Out of 11 crystals that contain molybdenum, the aim was to find one with a mean nearest-neighbour distance of 1.9793 Å, allowing 0.0300 Å. Candidates were calculated one after another with PBE in VASP 6.6.1. The known mean atomic mass of each candidate is given below.

| candidate | structure | mean atomic mass (u) |
|---|---|---|
| MoO2 | rutile | 42.6 |
| IrMo | P-3m1 | 144.1 |
| Hf2Nb2MoC5 | R-3m | 69.9 |
| TaVMoC3 | P3m1 | 60.6 |
| WMo2 | Fmmm | 125.2 |
| HfWMoC2 | R3m | 96.5 |
| WMoSb2 | P-6m2 | 130.8 |
| Ba3SrCa2Mo2O12 | P-4m2 | 48.2 |
| MoP | I4_1md | 63.5 |
| Mo2SiN | P4/mmm | 58.5 |
| WMoTeO9 | P3m1 | 45.9 |

Among crystals that contain molybdenum, earlier results showed that the mean nearest-neighbour distance was mostly larger where the mean atomic mass was higher. The search followed this trend.

The first candidate was Hf2Nb2MoC5, whose mean nearest-neighbour distance came out as 2.2504 Å.

The last value exceeded the target, so MoO2, with its lower mean atomic mass of 42.6 u, was calculated next, giving 1.9740 Å.

With the value inside the tolerance around the target of 1.9793 Å, this crystal was the answer, found after two runs.